### Searching crystals of space group Pm that contain silicon for a target Debye temperature

Among 13 crystals of space group Pm that contain silicon, we look for one whose Debye temperature equals 366 K to within 5 K. The Debye temperature is calculated with PET-OMat-S in UPET, one candidate after another. As a guide, the following table gives the known mean atomic mass of each candidate.

```json
[
  {"candidate": "Co2NiPtSi4", "mean atomic mass (u)": 60.5},
  {"candidate": "TaNb2PdSi4", "mean atomic mass (u)": 73.2},
  {"candidate": "Ni2IrSi2Ge", "mean atomic mass (u)": 73.1},
  {"candidate": "Zr2TiNiSi4", "mean atomic mass (u)": 50.2},
  {"candidate": "CoRu3Si3Ge", "mean atomic mass (u)": 64.9},
  {"candidate": "Pd3PtSi4", "mean atomic mass (u)": 78.3},
  {"candidate": "Nb3Ru3Si2GeSn", "mean atomic mass (u)": 82.9},
  {"candidate": "Zr2TiPdSi4", "mean atomic mass (u)": 56.1},
  {"candidate": "Ti3WSi2Ge2", "mean atomic mass (u)": 66.1},
  {"candidate": "ZrTi3Si2Ge2", "mean atomic mass (u)": 54.5},
  {"candidate": "HfNiRu2Si4", "mean atomic mass (u)": 69.0},
  {"candidate": "Ni3PtSi4", "mean atomic mass (u)": 60.4},
  {"candidate": "Ni4Pt3RuSi8", "mean atomic mass (u)": 71.6}
]
```

Earlier results for crystals of space group Pm that contain silicon show that those with a higher mean atomic mass mostly have a lower Debye temperature, and this guides our choice among the candidates.

For the first candidate, TaNb2PdSi4, the Debye temperature comes to 348 K. Since the value is too low, the search turns to a lower mean atomic mass, choosing Ni4Pt3RuSi8 (71.6 u). It gives 366 K. This crystal thus meets the target of 366 K within the tolerance, and the search is complete after two runs.